To locate the biaxial strain in the (001) plane at which TbNi4Si (Cmmm) attains a volume per atom of 13.55 Å³ within 0.02 Å³, we performed PET-OMat-S calculations in UPET at several settings. Only the settings -1, -0.5, 0, +0.5 and +1 % are admissible in the runs, which means that the search proceeds over these values alone.

The search opens with a run at -1 %, which gives 13.41 Å³. As the current result is too low and stretching a crystal usually gives it more volume, the search continues on the side this indicates, with -0.5 %. That run gives 13.50 Å³. From a straight line through the last two points, the target should lie at about -0.22 %. The closest setting that can be used is 0 %, which yields 13.58 Å³. No available setting meets the tolerance. The target of 13.55 Å³ lies between the results for the neighbouring settings -0.5 % and 0 %, but neither comes close enough. The closer of the two is 0 %, with 13.58 Å³, and a straight line between the two results reaches the target at about -0.19 %.